Which of the crystals that contain nitrogen has the wanted Young's modulus

The task is to find, among 8 crystals that contain nitrogen, one with a Young's modulus of 154 GPa, within 5 GPa. Candidates are calculated one by one with PET-OMat-S in UPET 0.3.1.

For each candidate, the formation energy is known from earlier calculations. The table shows these values.

<table>
<tr><th>candidate</th><th>structure</th><th>formation energy (eV/atom)</th></tr>
<tr><td>Sc2Al2GaInN6</td><td>C2</td><td>-0.930</td></tr>
<tr><td>YScAlN3</td><td>P3m1</td><td>-1.517</td></tr>
<tr><td>InN</td><td>zinc blende</td><td>0.037</td></tr>
<tr><td>HfNb2WN4</td><td>P2/m</td><td>-0.879</td></tr>
<tr><td>In5AsP3N</td><td>P1</td><td>-0.111</td></tr>
<tr><td>Sc3GaInN5</td><td>Cm</td><td>-1.093</td></tr>
<tr><td>Y2ScIn5N8</td><td>Pm</td><td>-0.520</td></tr>
<tr><td>TaN</td><td>WC type</td><td>-1.195</td></tr>
</table>

Earlier results for crystals that contain nitrogen show that a higher formation energy mostly goes with a lower Young's modulus. This guides the choice among these candidates. The first candidate is Sc3GaInN5. Its Young's modulus comes out at 272 GPa. Since the result is too high, the next choice is Y2ScIn5N8, with a higher formation energy of -0.520 eV/atom. The calculation gives 226 GPa. Above target. We move to a higher formation energy and calculate In5AsP3N, at -0.111 eV/atom. This gives 81 GPa. The range from -0.520 eV/atom to -0.111 eV/atom is where the wanted formation energy should lie. That range follows from the results so far and the rule that guided the search. It contains no untried candidate. The closest result was 226 GPa, for Y2ScIn5N8. The search ends here without a match.